At what strain along the line at right angles to a shortest lattice vector under uniaxial stress does In6TeSe4S (single layer) reach a band gap of 1.43 eV, within 0.01 eV? I worked it out with PBEsol calculations in GPAW 26.7.0. For the structures I used r2SCAN relaxations done in advance, with a different method from the one used here. For this I'm restricted to runs at 0, +0.8, +1.6 and +3.2 %.

My first run was at +1.6 %, which gives 1.33 eV. This is below the target, but one run isn't enough to know where to go, so the second run was at +0.8 %, giving 1.38 eV. Linearly, the last two runs point to about 0.00 %. I used 0 %, the nearest available setting, which comes out at 1.43 eV. That falls inside the tolerance, and the search took three runs in total.